A search for a wanted density of states near the Fermi level among crystals that contain zirconium

We search 9 crystals that contain zirconium for one with a density of states near the Fermi level of 0.517 states/eV per atom. A deviation of up to 0.030 states/eV per atom is accepted. Each candidate is calculated in turn with LDA in GPAW 26.7.0.

The following table gives one known value per candidate, the mean atomic mass.

```
candidate   structure  mean atomic mass (u)
ZrSi2            Fddd                    49
Zr3Ag3Sn2        P4mm                   104
Zr3Hf4Sn         Pmm2                   138
Zr2HfC3        I4/mmm                    66
ZrPd3      Cu3Au type                   103
Zr3Hg           Pm-3n                   119
ZrAs        NiAs type                    83
ZrC         rock salt                    52
ZrHfIn           Ima2                   128
```

Earlier results for crystals that contain zirconium help here. In them, mean atomic mass and density of states near the Fermi level mostly increase together. The choice of candidate follows from this.

The first crystal tried is Zr3Hg. The result is 0.771 states/eV per atom. Since the result is too high, the next candidate has a lower mean atomic mass. It is ZrPd3, whose mean atomic mass is 103 u. The calculation gives 0.345 states/eV per atom. A straight line through the last two results puts the target at a mean atomic mass of about 109 u. Among the remaining candidates, Zr3Ag3Sn2 comes nearest, at 104 u. It gives 0.417 states/eV per atom. The search ends here without a match. The results so far, together with the rule that guided the search, place the wanted mean atomic mass between 104 u and 119 u. None of the untried candidates has a mean atomic mass in that range. The closest result was that of Zr3Ag3Sn2, at 0.417 states/eV per atom.